The question is which of 8 crystals of space group P3_221 has a band gap of 3.4 eV, within 0.2 eV. The band gap is calculated with PBE in GPAW, one candidate at a time. The following table gives, for each candidate, the volume per atom obtained in earlier calculations.

```
candidate  volume per atom (Å³)
TiO2                     20.167
Te                       34.672
SiO2                     13.395
CdSe                     26.179
HgTe                     33.068
CdTe                     31.948
HgSe                     28.950
AlPO4                    13.761
```

The choice is guided by earlier results for crystals of space group P3_221, in which the band gap mostly falls as the volume per atom rises.

The crystal HgTe comes first, and its band gap turns out to be 0.5 eV. To bring the result up, a crystal with a smaller volume per atom is needed, and TiO2, with a volume per atom of 20.167 Å³, gives 3.4 eV. This result lies within the tolerance, and the crystal is the one sought.